At which shear strain between [0001] and [11-20] does the mean nearest-neighbour distance of TiCoNiSi6 (P3m1) come to 2.331 Å, within 0.001 Å? Runs with PBE in CP2K were made to find out. Only the settings 0, +1.5, +3 and +4.5 % were available for the runs.

A first run at +4.5 % gave 2.324 Å. After the first run at an extreme setting gave a value that was too low, the search was limited to settings on one side. The result for +1.5 % was 2.334 Å. From the last two runs, a linear estimate pointed to about +2.4 %. At +3 %, the nearest setting available, the result was 2.329 Å. Neither +1.5 % nor +3 %, adjacent among the available settings, gave a result within the tolerance, although 2.331 Å lay between their results. Interpolating linearly between the two suggested about +2.4 %. The better result came from +3 %, with 2.329 Å.